Goal: find which of 12 crystals of space group P-3m1 has a formation energy of -0.844 eV/atom, within 0.100 eV/atom. We calculate the formation energy one candidate at a time with LDA in VASP.

The table lists the mean nearest-neighbour distance of every candidate, taken from earlier calculations.

| candidate | mean nearest-neighbour distance (Å) |
|---|---|
| Co2NiSn6 | 2.608 |
| Bi2SbSe3 | 2.977 |
| Sc5InN6 | 2.225 |
| In3Ir2 | 2.699 |
| ZrTiC2 | 2.226 |
| Ba2LaFe3O9 | 2.067 |
| Al2TeSe | 2.536 |
| Ba2SrSn3O9 | 2.198 |
| SiSnS4 | 2.230 |
| Pd3Ir | 2.697 |
| Cu5AuSn6 | 2.579 |
| HfNbN2 | 2.191 |

For crystals of space group P-3m1, earlier results link a larger mean nearest-neighbour distance to a higher formation energy in most cases. That guides which candidate comes next. We begin the search at Co2NiSn6, which yields -0.205 eV/atom. Above target, so a smaller mean nearest-neighbour distance is next: Al2TeSe (2.536 Å) gives -0.471 eV/atom. Since the value is too high, we try SiSnS4, which has a smaller mean nearest-neighbour distance (2.230 Å). Result: 0.207 eV/atom. SiSnS4 breaks the expected trend and moves the value away from the target. We note that the mean nearest-neighbour distance is not everything and continue. We need a lower value and turn to Ba2LaFe3O9, with a smaller mean nearest-neighbour distance of 2.067 Å. It returns -2.489 eV/atom. Linear estimate: a mean nearest-neighbour distance of about 2.166 Å. Nearest remaining candidate: HfNbN2 (2.191 Å). Result: -1.854 eV/atom. Too low. We pick ZrTiC2 with a larger mean nearest-neighbour distance of 2.226 Å and obtain -0.861 eV/atom. This crystal is the one the search looks for, so it stops here.